Finding the biaxial strain in the (110) plane that gives ZrHfO4 (P-4m2) a chosen maximum zone-centre phonon frequency without LO shift

The question is which biaxial strain in the (110) plane brings the maximum zone-centre phonon frequency without LO shift of ZrHfO4 (P-4m2) to 649.95 cm⁻¹, within 2.00 cm⁻¹. Calculations with PBEsol in VASP answer it. The available settings are -1.6, -0.8, 0, +0.8 and +1.6 %. No others can be run.

The search starts at +1.6 %. The result is 645.90 cm⁻¹. The first setting lay at the edge of the range. The resulting value was too low. The search could only continue in one direction. It continued with 0 %. The value there is 655.97 cm⁻¹. A straight line through the last two runs reaches the target near +0.96 %. The nearest available setting is +0.8 %. It gives 651.02 cm⁻¹. The result lies within the tolerance. No further runs are needed.